### Tuning the mean nearest-neighbour distance of FeNi (CsCl type) by pressure

This run series determines the pressure at which the mean nearest-neighbour distance of FeNi (CsCl type) reaches 2.472 Å, within 0.002 Å. Each run is an LAK calculation in VASP. Calculations are restricted to the settings 0, 2.5, 5 and 7.5 GPa.

The first run is at 0 GPa. It gives 2.506 Å. The value so far is too high. Since pressure usually brings the atoms closer together, the next setting is taken from the side this points to. That setting is 2.5 GPa. It gives 2.494 Å. A linear estimate from the last two runs puts the target near 7.1 GPa. The closest setting that can be used is 7.5 GPa. It gives 2.471 Å. The target of 2.472 Å is reached within the tolerance. The search stops after three runs.